We searched for the thickness of a film with (100) faces that gave WSiGe (C2/m) a surface energy of 2.250 J/m², within 0.006 J/m². The calculations used PBEsol in GPAW. Runs were possible only at 4, 8, 12 and 16 Å.

The search began at 4 Å, which gave 2.056 J/m². The first run sat at the edge of the available settings, and its value came out too low. That left one side to search. 12 Å came next and gave 2.246 J/m². This was within the tolerance. The search stopped.